A search of crystals that contain cobalt for a specified volume per atom

Using WC in SIESTA 5.4.2, the volume per atom is calculated for one candidate after another, in order to find which of 10 crystals that contain cobalt reaches 9.88 Å³ within 0.10 Å³. Already known for all candidates is the mean atomic mass, listed in the table below.

| candidate | structure | mean atomic mass (u) |
|---|---|---|
| ZrHfCo4Si4 | Cmmm | 62 |
| TaCo6W | P-6m2 | 90 |
| FeCo | Cmme | 57 |
| NbMnAlCo | F-43m | 58 |
| CoPd3B4 | Pm | 53 |
| MnCoRu2O6 | R3 | 41 |
| Co2SiGe | P2_1/c | 55 |
| HfCo2W | P4/mmm | 120 |
| BaSrMnCoO5 | Pmmm | 47 |
| Mn3CoB4 | Pm | 33 |

Among crystals that contain cobalt, a higher mean atomic mass has in earlier results mostly gone with a larger volume per atom, and the search is guided accordingly.

Starting with HfCo2W, the calculated volume per atom is 13.84 Å³.

Since the value is too high, a candidate with a lower mean atomic mass is chosen, namely NbMnAlCo (58 u). The calculation gives 12.86 Å³.

As the value exceeds the target, the next candidate should have a lower mean atomic mass. This is Mn3CoB4, at 33 u, which gives 8.06 Å³.

The last two results suggest, by a linear estimate, a mean atomic mass of about 42 u. MnCoRu2O6 is closest among those left, at 41 u. It yields 9.85 Å³.

The search is thus complete: this crystal meets the requirement within the tolerance.